**Control of transverse strain in Ti5C2N3 (I4/mmm) by strain along [001] under uniaxial stress**

For Ti5C2N3 (I4/mmm), we seek the strain along [001] under uniaxial stress that yields a transverse strain of -0.54 % to within 0.05 %, by means of PBE calculations in VASP 6.6.1. The search is restricted to the discrete settings -3, -1.5, +1.5 and +3 %.

Starting at -3 %, we obtain 0.58 %. The result to date is too high. It is established that a crystal that is stretched in one direction usually shrinks across it, so the search continues with +1.5 %, for which a value of -0.26 % is obtained. A linear estimate from the two latest runs gives approximately +3.0 %. Running at the nearest available setting, +3 %, yields -0.51 %. The search is complete: +3 % gives -0.51 %, meeting the target after three runs.